At what biaxial strain in its plane does the minimum direct gap of ZrTiPtS6 (single layer) reach 1.20 eV, within 0.01 eV? This is determined by calculations with PBE+SOC in GPAW. Before these calculations, the structures were relaxed with r2SCAN, which is not the method used here. The runs are restricted to the settings 0, +0.75, +1.5 and +3 %. Intermediate values cannot be computed.

At 0 %, the first calculation yields 1.12 eV. The first value, obtained at the extreme setting, falls short of the target. Only one side is left open, and the next run, with +1.5 %, gives 1.17 eV. The last two runs, joined by a straight line, point to about +2.40 %. At +3 %, the nearest setting available, the result is 1.21 eV. The target is 1.20 eV, and this result falls within the tolerance. The search ends after three runs.